### Finding a crystal with a wanted elastic constant C11 among crystals that contain carbon

Among 14 crystals that contain carbon, one with an elastic constant C11 of 508 GPa, within 20 GPa, is sought. Candidates are calculated one at a time with PET-OMat-S in UPET 0.3.1. The table lists the formation energy for each candidate, taken from earlier calculations.

| candidate | structure | formation energy (eV/atom) |
|---|---|---|
| Nb2VCN2 | I4/mmm | -0.8008 |
| VInC2 | R3m | 0.6463 |
| Hf4NbC5 | I4/mmm | -0.9188 |
| ZrTiC2 | P-3m1 | -0.8356 |
| KAgMo2C2 | P-6m2 | 0.4660 |
| HfNbWC3 | P3m1 | -0.4790 |
| K4PdPtC4 | P-3m1 | -0.1029 |
| TiSi4C5 | R3m | -0.1851 |
| TaW2C2 | P6_3/mmc | -0.0653 |
| Cd3Ge3B2C2 | P-6m2 | 0.8790 |
| Ta5AlC6 | P-3m1 | -0.4805 |
| PrMn3C2 | P6/mmm | -0.0309 |
| GeSn2C | P-4m2 | 0.6010 |
| Hf2NbMoC4 | R3m | -0.6351 |

Within crystals that contain carbon, formation energy and elastic constant C11 mostly move in opposite directions in earlier results, with a higher formation energy giving a lower elastic constant C11. This guides which candidate comes next.

The first candidate is TiSi4C5, and its elastic constant C11 comes out as 408 GPa. The value falls short, so the next candidate has a lower formation energy: Ta5AlC6 (-0.4805 eV/atom), giving 518 GPa. It is therefore the crystal that was sought, and no further candidates need checking.